The density of PtSnS4 (C2/m) as a function of biaxial strain in the (001) plane

The question for PtSnS4 (C2/m) is at which biaxial strain in the (001) plane its density reaches 5.83 g/cm³, within 0.02 g/cm³. We answer it with PBE+D3(BJ) calculations in VASP 6.6.1. The calculations can only be run at the following settings: -1.5, 0, +1.5 and +3 %.

The search begins at 0 %, where the value is 5.98 g/cm³.

Our current result is too high. We know from physics that stretching a crystal usually lowers its density. This points to +3 % as the next setting, and the calculation gives 5.71 g/cm³.

From a straight line through the two latest points, the target should lie near +1.7 %. The closest setting available, +1.5 %, yields 5.84 g/cm³.

Since this lies within the tolerance, no further runs are needed. In total the search took three runs.